Finding the share of In replaced by Al at which GaIn3TeSe3 (Cm) reaches a target volume per atom

At which share of In replaced by Al does the volume per atom of GaIn3TeSe3 (Cm) come to 27.174 Å³, within 0.200 Å³? This was determined from PBE+D3(BJ) calculations in VASP 6.6.1. Within this study, runs can be made at 0, 33.3, 66.7 and 100 % and at no other setting.

We started at 100 %, which gives 25.960 Å³. 33.3 % was tried next, because the first run, made at the end of the range of settings, gave a value that was too low and left candidates on one side only. It gave 28.202 Å³. The linear estimate from the last two runs is about 64 %. Choosing the nearest setting, 66.7 %, gives 27.096 Å³. The result agrees with the target of 27.174 Å³ within the tolerance, so the search stopped here.

Below, each run discussed in this section is listed in the sequence in which it was made.

| share replaced (%) | volume per atom (Å³) |
|---|---|
| 100 | 25.960 |
| 33.3 | 28.202 |
| 66.7 | 27.096 |